### Finding the biaxial strain in the (0001) plane at which CuPt (R-3m) reaches a target c-axis Drude plasma energy

To answer at which biaxial strain in the (0001) plane the c-axis Drude plasma energy of CuPt (R-3m) reaches 4.77 eV within 0.02 eV, runs with PBEsol in VASP are carried out. Within this work, runs are possible at 0, +1, +2 and +3 % and at no other settings.

A first run is made at 0 % and gives 4.96 eV. A value that is too high at an end of the range leaves just one direction to go. So the search moves to +2 %. This run gives 4.59 eV. Linear estimation from the last two runs gives about +1.0 %. Of the available settings, +1 % lies nearest, and it yields 4.77 eV. This meets the target: at +1 %, the result is 4.77 eV, reached after three runs.